Looking through crystals of space group R3m for the target maximum zone-centre phonon frequency without LO shift

This search covers 12 crystals of space group R3m. The aim is a maximum zone-centre phonon frequency without LO shift of 262.78 cm⁻¹, within 10.00 cm⁻¹, calculated with SevenNet-l3i5 in SevenNet 0.13.0, one crystal after another. Earlier calculations give the bulk modulus for each candidate, listed in the table below.

```json
[
  {"candidate": "Al2Cu2Pt", "bulk modulus (GPa)": 149.4},
  {"candidate": "Al2GaInSb4", "bulk modulus (GPa)": 37.6},
  {"candidate": "InAg2AuPd", "bulk modulus (GPa)": 94.4},
  {"candidate": "TiAl3Ni3W", "bulk modulus (GPa)": 171.1},
  {"candidate": "HfTaSiC", "bulk modulus (GPa)": 172.1},
  {"candidate": "Zr2Hf2CN2", "bulk modulus (GPa)": 205.2},
  {"candidate": "Mo4SeS7", "bulk modulus (GPa)": 67.2},
  {"candidate": "Zn3Cu2O5", "bulk modulus (GPa)": 126.8},
  {"candidate": "Mg3Zn2Se2S3", "bulk modulus (GPa)": 55.5},
  {"candidate": "HfMoCN", "bulk modulus (GPa)": 331.2},
  {"candidate": "Ga3In4As7", "bulk modulus (GPa)": 51.2},
  {"candidate": "ZrHf2SnS8", "bulk modulus (GPa)": 63.3}
]
```

Among crystals of space group R3m, a higher bulk modulus mostly goes with a higher maximum zone-centre phonon frequency without LO shift, according to earlier results. The search uses this to pick candidates.

Mg3Zn2Se2S3 goes first, with a maximum zone-centre phonon frequency without LO shift of 369.60 cm⁻¹. Too high. We pick Al2GaInSb4 with a lower bulk modulus of 37.6 GPa and obtain 266.64 cm⁻¹. This is the crystal we want, and the search ends.